## Which of the crystals of space group I-4m2 has the wanted c-axis lattice thermal conductivity at 300 K

One of 8 crystals of space group I-4m2 is to be found whose c-axis lattice thermal conductivity at 300 K is 49 W/(m K), to within 2 W/(m K). PET-MAD-S 1.6+D3(BJ) calculations in UPET 0.3.1 treat one candidate at a time.

Each candidate's mean atomic mass, known in advance, is given below.

```
candidate  mean atomic mass (u)
Be8Se5S3                   35.2
Ga3In2Sb5                 104.8
Cd3Te2Se                  111.9
Ga3In2P5                   59.4
Ga3In2As5                  81.3
AlB2Sb3                    69.0
Ga3In2N5                   50.9
AlGa2Sb3                   88.6
```

In earlier results for crystals of space group I-4m2, mean atomic masses and c-axis lattice thermal conductivities at 300 K mostly move in opposite directions. A higher mean atomic mass thus suggests a lower c-axis lattice thermal conductivity at 300 K.

1. AlGa2Sb3 is calculated first and gives 31 W/(m K).
2. Since the value is too low, the next candidate has a lower mean atomic mass: AlB2Sb3, with 69.0 u. Result: 41 W/(m K).
3. Linear estimate from the last two results: mean atomic mass about 53.3 u. The nearest remaining candidate, Ga3In2N5 at 50.9 u, gives 48 W/(m K).

With this result the target 49 W/(m K) is met, and this crystal is the answer.